Task: among 8 crystals of space group Pnma that contain carbon, find one with a density of 7.91 g/cm³, within 0.20 g/cm³. Each candidate is calculated in turn with PET-OMAD-S in UPET 0.3.1.

The mean atomic mass of each candidate is already known:

```
candidate  mean atomic mass (u)
CaCO3                        20
PbCO3                        53
MgCO3                        17
Ta2C3                        80
Nb2C                         66
BaCO3                        39
CsCSN                        48
SrCO3                        30
```

The rule for crystals of space group Pnma that contain carbon is simple. A higher mean atomic mass mostly comes with a higher density. So mean atomic mass guides the search.

BaCO3 is calculated first. Its density is 3.97 g/cm³. That is too low. So a crystal with a higher mean atomic mass is next: Nb2C, with 66 u. It gives 7.95 g/cm³. So this is the crystal we wanted. It meets 7.91 g/cm³.